Our goal is a density of 12.332 g/cm³ for CoWP (Pnma), within 0.009 g/cm³, and the setting we can change is the strain along [010] under uniaxial stress. We find it by running PET-OMat-S calculations in UPET 0.3.1. Before we look for an answer, keep in mind that calculations can only be run at a fixed set of settings, namely 0, +1, +2 and +3 %.

As a starting point we choose 0 %, and the calculation gives 12.392 g/cm³. At this point the result is too high. Here a basic fact helps us: stretching a crystal usually lowers its density. Following it, we choose +2 % for the next run and obtain 12.304 g/cm³. A linear estimate from the last two runs puts the target at about +1.4 %. The nearest setting we can use is +1 %, which gives 12.348 g/cm³. Here no available setting gives the target. The neighbouring settings +1 % and +2 % give results on either side of 12.332 g/cm³, yet both fall outside the tolerance. The nearest result comes from +1 %, which gives 12.348 g/cm³. If we draw a straight line between the two results, it meets the target at about +1.4 %.